Finding a crystal with a given effective electron mass among crystals of three elements

We searched 13 crystals of three elements for one with an effective electron mass of 0.103 mₑ, within 0.020 mₑ. Each candidate was calculated in turn with PBEsol in Quantum ESPRESSO 7.5. The candidates and their band gap, taken from earlier calculations, are given below.

| candidate | structure | band gap (eV) |
|---|---|---|
| Cu2AgBr3 | I-4m2 | 0.30 |
| Ca3PCl3 | Pm-3m | 1.66 |
| RbYTe2 | R-3m | 1.13 |
| Cd3HgS4 | P-4m2 | 0.52 |
| BaHgF4 | R-3m | 2.20 |
| KAlO2 | Fd-3m | 2.93 |
| CuBS2 | I-42d | 1.62 |
| AlIn4P5 | I-4m2 | 0.95 |
| SrCdF4 | R-3m | 4.06 |
| RbCaBr3 | cubic perovskite | 4.04 |
| AlGaSe3 | Pmn2_1 | 0.54 |
| Cs3RbCl4 | Im-3m | 4.99 |
| Si2GeN4 | Pm | 3.64 |

We guided the choice by a trend seen in earlier results for crystals of three elements. Those with a larger band gap mostly show a larger effective electron mass.

For SrCdF4, the first candidate, the effective electron mass is 0.528 mₑ.

To lower the result, we chose Cu2AgBr3, whose band gap is smaller (0.30 eV). This gives 0.100 mₑ.

The result lies within the tolerance. This crystal is the one sought for a target of 0.103 mₑ, found after two runs.